Finding the biaxial strain in the (110) plane that gives TiO2 (I4_1/amd) a target band gap

For TiO2 (I4_1/amd), the biaxial strain in the (110) plane giving a band gap of 3.53 eV within 0.01 eV is sought through HSE06 calculations in VASP. Crystal structures were relaxed beforehand with PBEsol. The accessible settings are limited to -3, -2, -1 and 0 %.

The first run, at 0 %, gives 3.57 eV.
Here the first setting, taken from one end of the range, gave too high a result. Consequently, the search moves to −2 %, which gives 3.48 eV.
Linear estimation from the last two points suggests about −0.9 %, so −1 % is run next, yielding 3.53 eV.
Since this matches the target of 3.53 eV within the tolerance, no further runs are needed.